Which of these 10 crystals of four elements reaches a minimum direct gap of 1.297 eV (within 0.080 eV)? We check one candidate after another with PBE calculations in Quantum ESPRESSO 7.5. The mean atomic mass is already known for every candidate, as listed below.

| candidate | mean atomic mass (u) |
|---|---|
| AlGa3Cu4O8 (P-3m1) | 38.65 |
| AlInSi2O7 (C2/m) | 28.18 |
| KLiCu2Te2 (P-3m1) | 71.39 |
| Mg2GeSn2O8 (C2/m) | 37.43 |
| Ag6MoSiO8 (R3) | 56.20 |
| K2MgPbO4 (F-43m) | 46.71 |
| Li2Al3AuO6 (C2/m) | 32.32 |
| AlIn4AsP4 (Imm2) | 68.51 |
| KLaTeS (R3m) | 84.42 |
| Cs2ZrWCl6 (P-3m1) | 75.36 |

For crystals of four elements, earlier results suggest that the mean atomic mass and the minimum direct gap tend to move in opposite directions: a higher mean atomic mass mostly means a smaller minimum direct gap. That guides which candidate to try.

The first candidate, AlIn4AsP4, gives 0.546 eV. The result is below the target, so we move to a lower mean atomic mass and try Ag6MoSiO8, at 56.20 u. It gives 0.933 eV. A straight line through the last two results puts the target at a mean atomic mass of about 44.62 u. Of the candidates left, K2MgPbO4 comes nearest (46.71 u), and it gives 1.198 eV. Drawing a straight line through the last two points, the target should be near a mean atomic mass of 43.16 u. We take AlGa3Cu4O8 (38.65 u), the nearest one left, and get 1.687 eV. After four runs, the search ends without a hit. The results and the search rule point to a mean atomic mass between 38.65 u and 46.71 u for the crystal we are after, and no candidate left on the list sits there. Closest result: K2MgPbO4, with 1.198 eV.